# Search among films that contain aluminium for a target ionisation energy

Calculations with PBE in VASP are made for one candidate at a time to find which of 12 films that contain aluminium has an ionisation energy of 5.53 eV to within 0.08 eV.

Table of band gaps for all candidates, taken from earlier calculations:

\begin{tabular}{lrrr}
\hline
candidate & crystal structure & film & band gap (eV) \\
\hline
MgAl2C2(10-11) & P-3m1 & 5.2 Å & 1.277 \\
AlInSe3(10-10) & R32 & 7.8 Å & 1.028 \\
HfAlN2F(11-20) & P-6m2 & 8.3 Å & 0.491 \\
AlGa2N3(010) & Imm2 & 14.3 Å & 1.965 \\
GaAlSb2(11-20) & P3m1 & 11.0 Å & 0.950 \\
Al2SeS(100) & Pmn2\_1 & 3.7 Å & 2.214 \\
Al2InP3(010) & – & 12 Å, P at the surface & 1.125 \\
Y2ScAlN4(11-20) & R-3m & 8.2 Å & 0.485 \\
AlInCu2O4(10-10) & P-3m1 & 5.4 Å & 0.603 \\
AlIn2AsP2(100) & Imm2 & 6.2 Å & 0.703 \\
Al3Ga2As5(100) & I-4m2 & 4.1 Å & 1.758 \\
AlAs(11-20) & wurtzite & 16.2 Å & 1.522 \\
\hline
\end{tabular}

The choice of candidates follows a trend seen earlier for films that contain aluminium. Where the band gap is larger, the ionisation energy is mostly higher as well.

HfAlN2F(11-20) is calculated first and gives 3.97 eV. Too low. Moving to a larger band gap, AlAs(11-20) (1.522 eV) is calculated and yields 5.31 eV. Linear estimate from the last two points: band gap about 1.691 eV. The closest remaining candidate is Al3Ga2As5(100), at 1.758 eV, which yields 5.47 eV. The value agrees with 5.53 eV within tolerance, which identifies this crystal as the one being searched for.